Search over strain along [010] under uniaxial stress for a chosen band gap in GeSnO4 (Cmmm)

Runs with PBE+D3 in CP2K are used to find the strain along [010] under uniaxial stress at which GeSnO4 (Cmmm) has a band gap of 0.41 eV, to within 0.01 eV. Calculations are available only at the following settings: -1.2, 0, +1.2 and +2.4 %.

Starting at +1.2 %, the result is 0.36 eV.

This is too low, and one run does not show which way to move, so a second run is made at 0 %. It gives 0.41 eV.

As this falls within the tolerance, the search is complete.